### Volume per atom of HfWSiC (R3m) as a function of biaxial strain in the (0001) plane

At what biaxial strain in the (0001) plane does the volume per atom of HfWSiC (R3m) come to 14.18 Å³, within 0.03 Å³? Calculations with PET-MAD-S 1.6 in UPET answer this. The computed data cover only the settings -1.6, -0.8, 0, +0.8 and +1.6 %.

The first run, at +1.6 %, gives 14.31 Å³. With the current value too high, the search moves to 0 %, because stretching a crystal usually gives it more volume. This setting gives 14.03 Å³. By a straight line through the two latest runs, the target lies at about +0.86 %, so +0.8 % is next, giving 14.17 Å³. The search ends at +0.8 %, where the value of 14.17 Å³ meets the target.